### Biaxial strain in the (001) plane as a control on the volume per atom of Ti2NbVSi4 (Pmmm)

At which biaxial strain in the (001) plane would the volume per atom of Ti2NbVSi4 (Pmmm) come to 14.781 Å³, within 0.040 Å³? We answered this with PBE runs in Quantum ESPRESSO. Runs were possible only at -3, -1.5, 0, +1.5 and +3 %.

At 0 %, the first result was 14.548 Å³. The result so far was too low. It is known that stretching a crystal usually gives it more volume, so +1.5 % was chosen next and gave 14.765 Å³. This was within the tolerance, and the search ended after two runs.